We seek the biaxial strain in the (001) plane for which the in-plane stress of Ni3PtSi3Ge (Pm) equals 4.9 GPa within 0.6 GPa. The calculations are done with PBE using VASP. Calculations could be carried out at -2.4, -1.2, +1.2 and +2.4 % and at no other settings.

Run one is at +1.2 %, with a result of 2.8 GPa.

The result so far is too low. It is known that more stretching needs more tensile stress. The next run therefore uses +2.4 %. It gives 5.3 GPa.

The result is within the tolerance. No further runs are needed.

By interpolation, the setting for exactly 4.9 GPa is about +2.21 %.